Selecting a crystal by band gap from crystals that contain aluminium

Among 15 crystals that contain aluminium, we look for one whose band gap equals 1.70 eV, within 0.07 eV, calculating one candidate after another with r2SCAN in the unnamed plane-wave code. Earlier calculations give the mean nearest-neighbour distance of each candidate, as listed below.

```
candidate           mean nearest-neighbour distance (Å)
BaAlGaO4 (P6_3)                                   1.919
AlIn5AsP5 (P3m1)                                  2.515
Y2Sc2AlIn3N8 (P2)                                 2.226
TiAl3 (P6_3/mmc)                                  2.758
Sc4AlInN6 (Cmmm)                                  2.166
Al3In2As3P2 (R3m)                                 2.462
Al2CoNi (P4/mmm)                                  2.458
AlNiCu (P3m1)                                     2.464
Al4Ni3Cu (Cmmm)                                   2.487
Al4Ga2SbAs3P2 (P1)                                2.416
ZrNb3Al2C2 (P3m1)                                 2.372
AlCuSO (P2/m)                                     2.030
Zn2AlAgS3O (Cm)                                   2.096
AlBiAsP (R3m)                                     2.545
Al6CoRh2Ru3 (Cmmm)                                2.544
```

The search draws on earlier results for crystals that contain aluminium, which show that a larger mean nearest-neighbour distance mostly comes with a smaller band gap.

We start with Al6CoRh2Ru3, which gives 0.00 eV. This is too low, so the next candidate has a smaller mean nearest-neighbour distance: Y2Sc2AlIn3N8, at 2.226 Å. It gives 1.71 eV. With this result, the crystal matches the target, and the search finishes.